### Exercise: setting the density of AlGa2InSb4 (Cm) by changing the share of Sb replaced by As

At which share of Sb replaced by As does the density of AlGa2InSb4 (Cm) reach 5.110 g/cm³, within 0.010 g/cm³? We answer this with PET-OMAD-S calculations in UPET 0.3.1. The settings you can choose from are 0, 25, 50, 75 and 100 %, and nothing in between can be run.

The first run, at 0 %, gives 5.294 g/cm³.

With 50 %, the next run gives 5.178 g/cm³. This is the only direction left, because the first run used the last setting at one end of the range and its value was too high.

A linear estimate based on the last two runs points to about 79 %. We take the nearest available setting, 75 %, which gives 5.112 g/cm³.

That is close enough to the target of 5.110 g/cm³, and we stop after three runs.